### A wanted volume per atom among crystals of two elements

Which of these 11 crystals of two elements has a volume per atom of 6.6 Å³, within 0.8 Å³? I calculate the volume per atom one candidate at a time, with PBE in the unnamed plane-wave code. I already have the mean atomic mass for each candidate. It is listed here:

| candidate | structure | mean atomic mass (u) |
|---|---|---|
| AlFe | CsCl type | 41.41 |
| NaSr | R-3m | 55.30 |
| NaC2 | rutile | 15.67 |
| NiO | zinc blende | 37.35 |
| ZnGe2 | rutile | 70.21 |
| Be3S5 | Cmmm | 23.42 |
| AlRu2 | rutile | 76.37 |
| Hf2Sb3 | Pm-3m | 144.45 |
| B2C | I4/mmm | 11.21 |
| NaRh2 | I4/mmm | 76.27 |
| NaBe2 | cubic Laves | 13.67 |

Earlier results for crystals of two elements show that those with a higher mean atomic mass mostly have a larger volume per atom. I use this to choose candidates. I start with AlFe. Its volume per atom comes out at 11.9 Å³. The result is above the target, so the next pick has a lower mean atomic mass. That is NaC2, with 15.67 u, and it gives 17.7 Å³. The rule of thumb fails for NaC2: its result moved away from the target. The mean atomic mass alone is not enough. I continue. Since the value is too high, the next candidate should have a lower mean atomic mass. We choose B2C (11.21 u), which gives 6.5 Å³. This crystal meets the target. Done after three runs.